## Finding a minimum direct gap match among crystals that contain fluorine

Which of 10 crystals that contain fluorine has a minimum direct gap of 10.093 eV, within 0.200 eV? Candidates are calculated one by one with G0W0@LDA in ABINIT 10.8.3. All structures were relaxed with PBEsol before these calculations.

Mean atomic mass, already available, per candidate:

| candidate | mean atomic mass (u) |
|---|---|
| KF (rock salt) | 29.05 |
| LiF (rock salt) | 12.97 |
| ZrNF (half-Heusler) | 41.41 |
| NaF (rock salt) | 20.99 |
| CsF (P6_3/mmc) | 75.95 |
| SrClF (P4/nmm) | 47.36 |
| HfNF (half-Heusler) | 70.50 |
| K3TeF (Pm-3m) | 52.78 |
| CsF (CsCl type) | 75.95 |
| BaF2 (fluorite) | 58.44 |

Earlier results on crystals that contain fluorine show a trend: where mean atomic mass is higher, minimum direct gap is mostly smaller. Candidates are chosen with this in mind.

1. First candidate: NaF. Minimum direct gap: 11.095 eV.
2. The result is above target, so ZrNF, with a higher mean atomic mass of 41.41 u, is next. It gives 5.206 eV.
3. Straight-line estimate for mean atomic mass: 24.46 u. Of the remaining crystals, KF (29.05 u) comes closest. Result 10.204 eV.

The result is close enough to 10.093 eV, so this crystal is the one. Search finished.